# KTiCuN2 (P-4m2): biaxial strain in the (001) plane needed for a chosen mean nearest-neighbour distance

Goal: find the biaxial strain in the (001) plane at which the mean nearest-neighbour distance of KTiCuN2 (P-4m2) reaches 2.156 Å, within 0.001 Å. Calculations with LDA in SIESTA answer this. Calculations are available at -0.5, 0, +0.5 and +1 % and at no other settings.

The first run, at 0 %, gives 2.147 Å.

Stretching a crystal usually moves its atoms apart. With the current value too low, that points to +0.5 %, which gives 2.151 Å.

A straight line through the last two runs reaches the target at about +1.13 %. The nearest available setting is +1 %, which gives 2.156 Å.

This is within the tolerance, so the search ends.

Runs described so far, listed in the order made:

| strain (%) | mean nearest-neighbour distance (Å) |
|---|---|
| 0 | 2.147 |
| 0.5 | 2.151 |
| 1 | 2.156 |